A band gap of 2.0 eV, within 0.1 eV, was sought among 12 crystals of space group I-4 that contain nitrogen by calculating one candidate at a time with PBE in VASP.

For each candidate, the volume per atom is known from previous calculations and is shown in the table below.

```
candidate  volume per atom (Å³)
LiAlSi2N4                   9.8
Si2GeSnN4                  12.9
Zr5SiN8                    13.6
MgSi2GeN4                  11.6
SiGe5N8                    11.3
ZnSi2GeN4                  11.5
NaAlSi2N4                  10.6
AlNO4                      11.3
SiGe4SnN8                  11.9
Mg2SiSnN4                  12.5
HfSi5N8                    10.7
HfSi4GeN8                  10.9
```

The selection was guided by earlier results for crystals of space group I-4 that contain nitrogen, in which a larger volume per atom is mostly accompanied by a smaller band gap.

For ZnSi2GeN4, the first candidate, the calculation gave 0.0 eV. This result is too low, so a candidate with a smaller volume per atom was taken next: NaAlSi2N4, with a volume per atom of 10.6 Å³. It gave 3.0 eV. A straight line through the last two results places the target at a volume per atom of about 10.9 Å³. Of the remaining candidates, HfSi4GeN8 comes nearest (10.9 Å³), and it gave 2.4 eV. A crystal with a larger volume per atom was needed after this high value, and SiGe5N8, at 11.3 Å³, was calculated, giving 2.0 eV. This crystal is thus the one that was looked for, and no further candidates were calculated.